Calculations with PBE+D3(BJ) in CP2K are used to find the biaxial strain in the (001) plane at which CaF2 (fluorite) has a volume per atom of 13.47 Å³, to within 0.04 Å³. Calculations are available for -3, -2, -1 and 0 % only.

A first run at 0 % gives 13.78 Å³. The result is too high, and stretching a crystal usually gives it more volume. The next setting is therefore -1 %, for which 13.58 Å³ is obtained. A straight line through the last two runs reaches the target at about -1.5 %. The nearest available setting, -2 %, gives 13.38 Å³. The results for the neighbouring settings -2 % and -1 % bracket the target of 13.47 Å³, and no setting in between is available. Neither is within the tolerance. -2 % is closest, with 13.38 Å³. By linear interpolation the target corresponds to about -1.5 %.